## The biaxial strain in the (001) plane that gives SrTi2PbO6 (P4/mmm) a chosen in-plane stress

The task is to find a biaxial strain in the (001) plane for SrTi2PbO6 (P4/mmm). At that biaxial strain in the (001) plane, the in-plane stress should be -3.640 GPa, within 0.300 GPa. Calculations with MACE-MPA-0 in MACE 0.3.16 answer this. The settings at which a calculation may be performed are restricted to -1, -0.5, +0.5 and +1 %.

A first calculation at +1 % gives 3.076 GPa. So far the result was too high. It is known that more stretching needs more tensile stress. That pointed to -0.5 % as the next setting. The run gave -1.668 GPa. Draw a straight line through the last two results. It meets the target near -1.12 %. The closest setting is -1 %, which gives -3.435 GPa. The target is -3.640 GPa, and this is within the tolerance. We stop here.